# Screening films that contain carbon by minimum direct gap

Here we go through 12 films that contain carbon, calculating the minimum direct gap of one at a time with PBE in VASP, until one reaches 0.875 eV within 0.100 eV.

Here are the mean nearest-neighbour distances of the candidates, from calculations done before.

```
candidate         crystal structure    film  mean nearest-neighbour distance (Å)
Si3GeSnC3(11-20)               P3m1   8.5 Å                                 1.96
LiBC(11-20)                P6_3/mmc   8.2 Å                                 1.75
MgAl2C2(10-11)                P-3m1   5.2 Å                                 2.07
ZrHfC2(10-10)                  R-3m   3.8 Å                                 2.17
CO2(100)                   P4_12_12   4.1 Å                                 1.25
In2CO(11-20)                   P3m1   3.7 Å                                 2.11
LiC(100)                       Immm   5.4 Å                                 1.71
HfTiSi2C4(11-20)               P3m1   6.5 Å                                 1.89
VAlC2(11-20)                   P3m1   6.8 Å                                 1.89
Ca4TeCI2(010)                  C2/m  10.4 Å                                 2.69
Li2CN2(100)                  I4/mmm   7.4 Å                                 1.55
Si2CN4(100)                    Aea2   8.3 Å                                 1.48
```

For films that contain carbon, earlier results suggest that as the mean nearest-neighbour distance rises, the minimum direct gap tends to fall. That helps in choosing which candidate to try. The first candidate is Ca4TeCI2(010), and its minimum direct gap comes out as 0.576 eV. This is too low, so we go to a crystal with a smaller mean nearest-neighbour distance: ZrHfC2(10-10), whose mean nearest-neighbour distance is 2.17 Å. It gives 0.490 eV. The rule of thumb fails for ZrHfC2(10-10), whose result lies further from the target. So the mean nearest-neighbour distance is only part of the story, and we go on. We need a higher value, so we choose MgAl2C2(10-11) with its smaller mean nearest-neighbour distance of 2.07 Å. It gives 1.535 eV. A straight line through the last two results puts the target at a mean nearest-neighbour distance of about 2.13 Å. Of the crystals left, In2CO(11-20) comes nearest, at 2.11 Å, and gives 0.833 eV. The search ends here, since this crystal is the one sought.